The target is an ionisation energy of 6.39 eV for Zn2SeS (P3m1), with a tolerance of 0.01 eV. The setting varied is thickness of a film with (11-20) faces. Each run is an r2SCAN calculation in VASP. The choice of setting is limited to 3.9, 5.8, 7.8 and 9.7 Å.

The search starts at 5.8 Å. The result there is 6.29 eV. This falls short of the target. To learn which way the value moves, the next run is at 3.9 Å. The result is 6.39 eV. That is within the allowed distance from 6.39 eV. The search is complete.